Young's modulus across crystals of two elements: searching for a target value

To find which of 13 crystals of two elements has a Young's modulus of 159.80 GPa within 10.00 GPa, I calculated the Young's modulus for one candidate at a time with PBEsol in VASP 6.6.1.

Previous calculations have already provided the volume per atom of all candidates, as shown here:

```json
[
  {"candidate": "HfPt2", "structure": "I4/mmm", "volume per atom (Å³)": 16.78},
  {"candidate": "LaPt", "structure": "Cmcm", "volume per atom (Å³)": 24.31},
  {"candidate": "CrSi2", "structure": "P6_422", "volume per atom (Å³)": 11.59},
  {"candidate": "CaAl2", "structure": "cubic Laves", "volume per atom (Å³)": 20.93},
  {"candidate": "Si7C", "structure": "I-42m", "volume per atom (Å³)": 17.07},
  {"candidate": "WP", "structure": "NiAs type", "volume per atom (Å³)": 14.26},
  {"candidate": "Au3Sn", "structure": "I4/mmm", "volume per atom (Å³)": 18.47},
  {"candidate": "CeSn3", "structure": "Cu3Au type", "volume per atom (Å³)": 24.92},
  {"candidate": "VMn", "structure": "CsCl type", "volume per atom (Å³)": 11.42},
  {"candidate": "TaNi3", "structure": "I4/mmm", "volume per atom (Å³)": 11.90},
  {"candidate": "Co2Cu", "structure": "P-3m1", "volume per atom (Å³)": 10.68},
  {"candidate": "Ti2N", "structure": "P-31m", "volume per atom (Å³)": 11.92},
  {"candidate": "PtSi", "structure": "P4/nmm", "volume per atom (Å³)": 14.33}
]
```

For crystals of two elements, previous results suggest that the volume per atom and the Young's modulus tend to move in opposite directions. So a candidate with a larger volume per atom is likely to have a lower Young's modulus. First up is VMn, with a Young's modulus of 328.63 GPa. Too high. A larger volume per atom should help, so Au3Sn is next, with a volume per atom of 18.47 Å³, and it gives 25.73 GPa. A linear estimate from the last two results suggests a volume per atom of about 15.35 Å³. Among those left, PtSi is closest with 14.33 Å³. Its result is 222.97 GPa. A straight line through the last two results puts the target at a volume per atom of about 15.66 Å³. Of the remaining candidates, HfPt2 comes nearest (16.78 Å³), and it gives 136.05 GPa. Here is where things stand after four runs: no match. The rule we searched by, together with what the runs gave, puts the volume per atom of the wanted crystal somewhere from 14.33 Å³ to 16.78 Å³. None of the remaining untried candidates sits in that range. Of everything computed, HfPt2 came nearest, with 136.05 GPa.